## Sr2HfSnO6 (I4/m): matching a target band gap by varying the strain along [110] under uniaxial stress

The question was at which strain along [110] under uniaxial stress the band gap of Sr2HfSnO6 (I4/m) reached 4.27 eV, within 0.01 eV. We answered it with LDA calculations in VASP. We could run the calculations at -1, 0, +1 and +2 % and at no other settings.

A first run at 0 % came out at 4.40 eV. This was too high. With one run only, the direction was unknown. A run at -1 % gave 4.46 eV. Fitting a straight line to the last two points gave about +2.2 %. At +2 %, the nearest available setting, the value was 4.26 eV. That fell within the tolerance. No further run was needed.

For reference, every run is listed below in the order it was made.

| strain (%) | band gap (eV) |
|---|---|
| 0 | 4.40 |
| -1 | 4.46 |
| 2 | 4.26 |